We search for the pressure that brings the maximum zone-centre phonon frequency without LO shift of BaHg (CsCl type) to 81 cm⁻¹ within 1 cm⁻¹, using AM05 in VASP. The available runs cover 0, 0.5, 1 and 1.5 GPa and no settings in between.

At 0 GPa, the first run yields 72 cm⁻¹. The search opens at the extreme end of the range, and the result there is too low. That leaves settings on one side only. We run 0.5 GPa next and obtain 76 cm⁻¹. The straight line through the two latest runs hits the target at about 1.12 GPa. We take 1 GPa, the nearest setting, and obtain 78 cm⁻¹. A linear estimate from the last two results points to roughly 1.75 GPa, so the next run goes to 1.5 GPa, the closest available setting, and returns 81 cm⁻¹. This is close enough to 81 cm⁻¹ to meet the tolerance, so no further runs follow.